**A chosen transverse strain for Tl2Ag2AsCl (Pmn2_1), reached by varying the strain along [001] under uniaxial stress**

At which strain along [001] under uniaxial stress does the transverse strain of Tl2Ag2AsCl (Pmn2_1) reach 0.4 %, within 0.1 %? Calculations with PBE in VASP should answer this. Keep in mind that runs are restricted to -2, -1, +1 and +2 %.

At -2 %, the result is 0.9 %.

The value so far is too high. Since a crystal that is stretched in one direction usually shrinks across it, the next setting to try is +1 %. It gives -0.7 %.

Going by a straight line through the last two results, the target should be near -1.1 %. At -1 %, the nearest setting, we get 0.4 %.

This meets the target, and we stop.